Identifying a crystal with a given volume per atom among crystals that contain oxygen

We search 10 crystals that contain oxygen for one with a volume per atom of 16.60 Å³ to within 0.20 Å³. Candidates are calculated one after another using PBE+U in VASP.

For all candidates, the mean atomic mass is known in advance, as given in the following table.

\begin{tabular}{lr}
\hline
candidate & mean atomic mass (u) \\
\hline
FeCo4SbO8 (C2/m) & 38.67 \\
Na2La2V3O10 (I4/mmm) & 37.45 \\
VMn4FeO8 (C2/m) & 32.47 \\
Mn2Hg2OF6 (Fd-3m) & 58.28 \\
SrCaHf2O6 (P4/mmm) & 58.07 \\
Gd3YV4O16 (C222) & 42.52 \\
PrMn4Fe3O12 (Im-3) & 36.01 \\
Ba4Co2O7 (Cmce) & 59.94 \\
CaMn4Fe3O12 (R-3) & 30.97 \\
Mg4Fe6O13 (Fmm2) & 27.84 \\
\hline
\end{tabular}

The choice of the next candidate follows a tendency seen in earlier results for crystals that contain oxygen, where a higher mean atomic mass mostly goes with a larger volume per atom. For Na2La2V3O10, the first candidate, the volume per atom comes out as 12.46 Å³. Because this is too low, the search moves to Ba4Co2O7, a crystal with a higher mean atomic mass of 59.94 u. Its result is 16.73 Å³. No further crystals need to be examined, since this one meets the target within the tolerance.